The task is to find the share of Al replaced by Sc at which AlN (P4_2/mnm) has a maximum zone-centre vibration frequency of 774.45 cm⁻¹, to within 8.00 cm⁻¹. The calculations use PBEsol in the unnamed plane-wave code. Our choice is restricted to 0, 25, 50, 75 and 100 %, because these are the only settings at which a run can be done.

Our first calculation is at 25 %. It gives 792.99 cm⁻¹. The value is above the target, but one run does not show the direction. So we try 0 %, which gives 803.83 cm⁻¹. From the last two runs, a straight line suggests 68 %. We take the nearest available setting, 75 %, and obtain 710.39 cm⁻¹.

The target is bracketed by 25 % and 75 %. A run at 50 %, between the two, gives 770.68 cm⁻¹. With this, we are within the tolerance of the target, and no further runs are needed. By interpolation, the setting for exactly 774.45 cm⁻¹ is about 45.8 %.